Among 12 crystals that contain nickel, we look for one whose mean nearest-neighbour distance lies within 0.0200 Å of 2.6291 Å. The calculations use CP2K 2026.2 at the PBE level, one candidate at a time. The table below gives the known mean atomic mass of every candidate.

\begin{tabular}{lrr}
\hline
candidate & structure & mean atomic mass (u) \\
\hline
TaGaNi3Cu3 & Pmmm & 77 \\
NiRu3 & Pmmm & 90 \\
LuNiBi & half-Heusler & 148 \\
NiP2 & C2/c & 40 \\
Ta2Ni3Ru3 & Pmmm & 105 \\
NiAg2O4 & I4\_1/a & 48 \\
ZnNi & P4/mmm & 62 \\
Ni4SiGe & R-3m & 56 \\
NiPtSn2 & P-3m1 & 123 \\
Ni3Sn & Cu3Au type & 74 \\
CeGaNi2P & I4mm & 72 \\
ZrHfAlNi & F-43m & 89 \\
\hline
\end{tabular}

The choice of candidate is guided by earlier results for crystals that contain nickel: in these, the mean atomic mass and mean nearest-neighbour distance mostly rise together, so a higher mean atomic mass points to a larger mean nearest-neighbour distance.

The calculation for NiAg2O4, the first candidate, yields a mean nearest-neighbour distance of 1.9167 Å. The result lies below the target. We therefore move to a higher mean atomic mass and try NiPtSn2 (123 u), which gives 2.6672 Å. Too high. The next choice is Ta2Ni3Ru3, whose mean atomic mass of 105 u is lower, and it yields 2.6411 Å. This crystal meets the target of 2.6291 Å, which concludes the search after three runs.